A target density among crystals that contain silicon

The task: find one of 10 crystals that contain silicon whose density is 3.34 g/cm³, within 0.20 g/cm³. We calculate candidates one by one with PBEsol in GPAW 26.7.0. For all candidates the mean atomic mass is known in advance. Here it is:

\begin{tabular}{lr}
\hline
candidate & mean atomic mass (u) \\
\hline
La2CuPdSi4 (Amm2) & 70.02 \\
Si4Ge3Sn5 (P3m1) & 76.98 \\
W2SiGeO8 (Pmmm) & 49.70 \\
SiSnC2 (Pmm2) & 42.70 \\
Pt2SiGe3 (Cm) & 106.02 \\
Si4Ge3Sn2C3 (P3m1) & 50.31 \\
Si3C5 (P3m1) & 18.04 \\
CoNiIrSi6 (I4mm) & 53.15 \\
ScIrSi3 (I4mm) & 64.29 \\
Be2SiGeAsP3 (P1) & 35.82 \\
\hline
\end{tabular}

For crystals that contain silicon, earlier results link the two properties: when the mean atomic mass is higher, the density is mostly higher. We choose candidates with this in mind.

La2CuPdSi4 goes first. It gives 6.16 g/cm³. Above the target. Next comes Be2SiGeAsP3, with a lower mean atomic mass of 35.82 u. It gives 3.39 g/cm³. This crystal fits the target of 3.34 g/cm³. We end the search here.